**Screening crystals of space group P31m for a target mean nearest-neighbour distance**

Using UPET 0.3.1 with PET-MAD-S 1.6, the workflow calculates the mean nearest-neighbour distance of 16 crystals of space group P31m one by one until it finds a value of 2.663 Å, within 0.030 Å.

The mean atomic mass of every candidate is already known and is listed in the table below.

```
candidate       mean atomic mass (u)
Al3Ga2InSb6                     88.8
AlIn5N6                         57.1
GaIn5N6                         60.7
ScAl2In3N6                      44.0
Ga2InB3P3N3                     35.1
Al9Ga2InN12                     27.7
Al3Ga2InP6                      43.4
In5BN6                          55.7
Cs4Au6S5                       124.9
Al3Ga2InN6                      34.9
ZnCd5Te6                       116.1
Al6SbAs3P2                      47.5
Al3Ga2InAs6                     65.4
Mg3Zn3CdHg5S12                  73.7
In6SbAs2P3                      87.8
Al6Sb2As3P                      55.1
```

The choice is guided by earlier results for crystals of space group P31m, where the mean nearest-neighbour distance is mostly larger when the mean atomic mass is higher.

Starting the search, GaIn5N6 is calculated first and gives 2.069 Å.

Since the result lies below the target, a crystal with a higher mean atomic mass is taken next: ZnCd5Te6, at 116.1 u, which gives 2.758 Å.

This is too high, so the next candidate should have a lower mean atomic mass. The choice is In6SbAs2P3, whose mean atomic mass is 87.8 u, and it gives 2.598 Å.

Drawing a straight line through the two most recent results places the target near a mean atomic mass of 99.3 u. The nearest remaining crystal is Al3Ga2InSb6, at 88.8 u, which yields 2.678 Å.

With this value the crystal meets the requirement, and no further candidates need to be calculated.